### Finding the biaxial strain in the (001) plane at which TiTaAl4Co6 (Pmm2) has the wanted volume per atom

The question for TiTaAl4Co6 (Pmm2) is at which biaxial strain in the (001) plane its volume per atom reaches 12.47 Å³, within 0.01 Å³. We answer it with PET-OMat-S calculations in UPET. We can run the calculation at -1.5, -1, -0.5 and 0 %, but not at settings between these values.

The search begins at −1.5 %, with a result of 12.34 Å³. Our current value was too low. Physics helps here: stretching a crystal usually gives it more volume. That fixes the side of the next setting, −0.5 %, and the run there gave 12.43 Å³. A straight line through the last two runs reaches the target at about −0.06 %. The nearest setting available is 0 %, and it gives 12.47 Å³. This lies close enough to the target value of 12.47 Å³, so no further runs are needed.